Data for crystals of space group Amm2: locating a given effective electron mass

An effective electron mass of 0.26 mₑ, to within 0.01 mₑ, is sought among 9 crystals of space group Amm2. Each candidate in turn is calculated with r2SCAN+rVV10 in VASP.

The following table lists the minimum direct gap of the candidates, drawn from calculations carried out earlier.

```
candidate  minimum direct gap (eV)
GaB5P3N3                      0.79
KNaTa2O6                      2.84
SnPbSeS                       1.01
SnPbTe2                       0.97
AlB5P3N3                      0.83
CsNaTa2O6                     3.13
RbNaTa2O6                     2.80
InBAsN                        1.23
AlBAsN                        2.65
```

Earlier results for crystals of space group Amm2 show that those with a larger minimum direct gap mostly have a larger effective electron mass. This trend, which holds for crystals of space group Amm2, guides the choice of candidates. The first calculation, for SnPbTe2, yields 0.19 mₑ. The value is too low. A crystal with a larger minimum direct gap is taken next, InBAsN (1.23 eV), and gives 0.25 mₑ. This is the crystal sought, as its value is close enough to 0.26 mₑ.